### Screening films that contain indium for a chosen band gap

The target is a band gap of 0.551 eV, within 0.070 eV. The candidates are 12 films that contain indium. Each run uses PBE in the unnamed code on one candidate.

Previous calculations provide the mean nearest-neighbour distance of all candidates. The table below lists them.

| candidate | crystal structure | film | mean nearest-neighbour distance (Å) |
|---|---|---|---|
| Al3In2Sb5(11-20) | R3m | 6.8 Å | 2.721 |
| Al2Ga2InSb5(11-20) | R3m | 6.7 Å | 2.703 |
| GaInAsN(11-20) | R3m | 3.8 Å | 2.063 |
| AlGa4InN6(010) | Cm | 14.7 Å | 1.932 |
| In2CS(11-20) | R3m | 5.8 Å | 2.264 |
| In2SbAs(100) | P-4m2 | 11.4 Å | 2.744 |
| AlIn6(100) | C2/m | 5.8 Å | 3.132 |
| Ga2InAs2P(11-20) | P3m1 | 4.1 Å | 2.418 |
| In2SbP(11-20) | P3m1 | 13.3 Å | 2.639 |
| Ga2In3As2P3(010) | Cm | 4.1 Å | 2.413 |
| In2BSb2P(11-20) | P3m1 | 4.2 Å | 2.378 |
| MgIn3Ag2(10-10) | – | 10 Å, Ag at the surface | 2.846 |

The choice of candidates is guided by earlier results. For films that contain indium, those with a larger mean nearest-neighbour distance mostly have a smaller band gap.

The first candidate is Ga2In3As2P3(010). Its band gap comes out as 1.760 eV.

Too high a value calls for a larger mean nearest-neighbour distance. The next candidate is AlIn6(100), at 3.132 Å. The result is 0.000 eV.

The straight line through the last two results points to a mean nearest-neighbour distance of about 2.907 Å. The next candidate is MgIn3Ag2(10-10), at 2.846 Å. Its value is 0.000 eV.

This is below the target. The next crystal is In2SbP(11-20), whose mean nearest-neighbour distance of 2.639 Å is smaller. It gives 0.480 eV.

The value is below the target. The next candidate should have a smaller mean nearest-neighbour distance. Ga2InAs2P(11-20) has 2.418 Å, and it gives 1.650 eV.

The mean nearest-neighbour distance of the wanted crystal is expected between 2.418 Å and 2.639 Å. This follows from the results so far and the rule used in the search. No untried candidate falls between these values. The search closes after five runs. The nearest result is that of In2SbP(11-20), at 0.480 eV.